For CdSe (zinc blende), the question is which thickness of a film with (110) faces brings the electron affinity to 3.8 eV, within 0.1 eV. This is answered by calculations with PBEsol in VASP. Runs are limited to 4.3, 6.5, 8.6 and 10.8 Å, and no intermediate settings are available.

The first run, at 6.5 Å, gives 4.2 eV. Because this is above the target and one run cannot show the trend, a second run at 10.8 Å is needed. It yields 4.5 eV. This step went in the wrong direction. A run at 4.3 Å, on the other side, gives 3.8 eV. The deviation from the target is now within the tolerance. In all, three runs were made.